# How we set the volume per atom of HfTi5CN5 (Cm) by changing the strain along [100] under uniaxial stress

We used Quantum ESPRESSO with PBE to work out which strain along [100] under uniaxial stress gave HfTi5CN5 (Cm) a volume per atom of 10.149 Å³, allowing 0.007 Å³ either way. Only the settings -1, -0.5, 0, +0.5 and +1 % are admissible for the calculations.

At 0 %, the starting point, the calculation gave 10.097 Å³. Since stretching a crystal usually gives it more volume, and our value was too low, we went to +0.5 % next. It came out at 10.129 Å³.

From the last two runs, a linear estimate gave about +0.81 %. We could not run exactly there, so we took +1 % and got 10.162 Å³. So the search ended without a setting that hit 10.149 Å³. The results for +0.5 % and +1 % sat on either side of it, and no setting lay between those two. Neither was within the tolerance. The nearer was +1 %, giving 10.162 Å³. By linear interpolation the target would have been reached at about +0.80 %.

To keep track, we put all of those runs into one table, in the order we ran them.

```
strain (%)	volume per atom (Å³)
0	10.097
0.5	10.129
1	10.162
```